The biaxial strain in the (001) plane is sought at which GaP (zinc blende) has a minimum direct gap of 1.45 eV, within 0.03 eV, using calculations with PBEsol in VASP 6.6.1. Calculations are available only at -2.4, -1.2, 0, +1.2 and +2.4 %.

Starting at −2.4 %, the result is 1.94 eV.

The value from the first run, made at an extreme setting, exceeds the target. With the search thus confined to one side, 0 % follows and gives 1.82 eV.

Continuing in the same direction, the run at +1.2 % gives 1.63 eV.

By a linear estimate from the last two runs, the target lies at about +2.3 %. The nearest setting, +2.4 %, yields 1.44 eV.

This falls within the tolerance, which concludes the search.